The question was which of 10 films that contain fluorine had an ionisation energy of 3.1 eV, within 0.2 eV. We calculated the ionisation energy one candidate at a time, with r2SCAN in VASP. All the crystal structures had been relaxed beforehand with PBEsol, and those were the structures the calculations used.

From earlier calculations we already had the band gap of each candidate, listed below.

```
candidate           crystal structure                    film  band gap (eV)
Zr3Si3Br2N6F4(010)                  –  7 Å, Br at the surface            3.2
CsHF2(100)                     I4/mcm                  12.2 Å            7.2
KF(110)                     rock salt                   9.4 Å            5.5
CaClF(111)                          –   8 Å, F at the surface            5.5
LuF3(10-10)                     P-3m1                  16.5 Å            7.9
LiAlF4(110)                         –   9 Å, F at the surface            7.5
Li3Al3Br2F10(110)                   –  9 Å, Br at the surface            5.3
SrZnAsF(100)                        –  8 Å, As at the surface            1.5
SrZnNF(100)                    P4/nmm                   3.7 Å            1.2
LaH2F(11-20)                   P6/mmm                   4.1 Å            3.7
```

The choice was guided by earlier results for films that contain fluorine, where those with a larger band gap mostly also had a higher ionisation energy.

The search began with LaH2F(11-20), at 5.1 eV. Since the result was above the target, we moved to a smaller band gap and took SrZnAsF(100) (1.5 eV), which gave 3.8 eV. With the result above the target, we chose SrZnNF(100), which had a smaller band gap at 1.2 eV, and got 3.0 eV. So this was the crystal we had been looking for.